Goal: among 9 crystals of space group Pmm2 that contain selenium, find one with a band gap of 0.469 eV, within 0.100 eV. Band gap is calculated one candidate at a time with mBJ in VASP 6.6.1. The crystal structures used here had been relaxed with r2SCAN. The table lists the known mean atomic mass of each candidate.

```
candidate     mean atomic mass (u)
BeCdSeS                       58.1
Zn4Te2SeS                     78.5
Hg4Te2SeS                    146.1
Cd4Te2SeS                    102.0
MgCdSeS                       61.9
Cd8Te6SeS                    111.0
Hg8Te6SeS                    155.1
Cd4Hg4Te6SeS                 133.0
SnPb3Se4                     132.0
```

The choice follows a trend seen before in crystals of space group Pmm2 that contain selenium. A higher mean atomic mass there mostly means a smaller band gap.

First candidate: Hg4Te2SeS. Band gap: 0.000 eV. Result too low. Next candidate SnPb3Se4, mean atomic mass 132.0 u, lower than before. Result 0.511 eV. Target met. This crystal ends the search after two runs.